The aim is to find the pressure at which YGaIn2N4 (Pm) has a band gap of 1.740 eV, within 0.009 eV. Each run is an HSE06@PBE calculation in GPAW 26.7.0. Before these calculations, all structures were relaxed with r2SCAN. The available settings are 0, 1.5, 3 and 6 GPa, and runs at any other setting are not possible.

The search begins at 0 GPa, which gives 1.650 eV. Because the first run sat at the edge of the range and its value was too low, the search can only move in one direction. 3 GPa is next and yields 1.742 eV. This is within the tolerance, and the search ends after two runs. By interpolation, the setting for exactly 1.740 eV is about 2.93 GPa.